### Screening crystals that contain bromine by formation energy

Among 11 crystals that contain bromine, the aim was a formation energy of -1.7676 eV/atom to within 0.0700 eV/atom. Each candidate was calculated in turn with PBEsol in VASP.

The volume per atom of each candidate was known from earlier calculations:

| candidate | volume per atom (Å³) |
|---|---|
| Mg2SnPBr3 (P4/mmm) | 25.1 |
| Cs4GePb3Br12 (Im-3m) | 38.6 |
| CsSnIBrCl (Pmm2) | 40.1 |
| SrCaAsBr (P4/mmm) | 28.4 |
| Cs2CdPbBr3Cl3 (R3m) | 34.0 |
| FeNiP2Br2 (Pm) | 16.7 |
| Cs2Sr2BrCl5 (I4/mmm) | 36.3 |
| KBaI2Br (P4/mmm) | 54.1 |
| NiAgPBr (R3m) | 17.7 |
| Rb5Br2Cl3 (Immm) | 37.1 |
| Cd2AsBr (P3m1) | 30.5 |

For crystals that contain bromine, a larger volume per atom had mostly come with a lower formation energy in earlier results, so the search followed that trend.

First, NiAgPBr was calculated and gave -0.1034 eV/atom.

Too high: the next choice was CsSnIBrCl, whose volume per atom was larger at 40.1 Å³. The result was -1.2885 eV/atom.

Since the result was too high, we chose KBaI2Br, with a larger volume per atom of 54.1 Å³. It gave -1.7894 eV/atom.

This was the crystal being looked for, and the search ended there.